For GaB5As6 (Pmm2), the volume per atom depends on the strain along [001] under uniaxial stress. The aim is a volume per atom of 14.91 Å³, within 0.01 Å³. We calculate it with PBEsol in GPAW. Only the settings -3, -2, -1 and 0 % can be computed. Values between them are not available.

At -2 %, the starting point, the value is 14.79 Å³. The current value is too low. We recall that stretching a crystal usually gives it more volume. This points to -1 % as the next setting, and the calculation gives 14.87 Å³. Progress was made, but not enough. Moving further, to 0 %, we obtain 14.94 Å³. The settings -1 % and 0 % are neighbours, and the target of 14.91 Å³ lies between their results. Neither result is within the tolerance. The closest is 0 %, with 14.94 Å³. A straight line between the two results reaches the target at about -0.4 %.